**Finding the biaxial strain in the (001) plane at which Si2GeSn (Cm) attains a chosen density**

This section concerns the biaxial strain in the (001) plane needed for the density of Si2GeSn (Cm) to reach 4.327 g/cm³, within a tolerance of 0.007 g/cm³. I ran PBEsol calculations in GPAW 26.7.0 at successive settings. Calculations can be carried out only at the following settings: -1, -0.5, 0, +0.5 and +1 %.

The first run, at 0 %, gave 4.295 g/cm³. It is known that stretching a crystal usually lowers its density. As my value so far was too low, I moved to -0.5 %, where the calculation gave 4.329 g/cm³. This is close enough to 4.327 g/cm³ to fall within the tolerance, so no further runs were needed.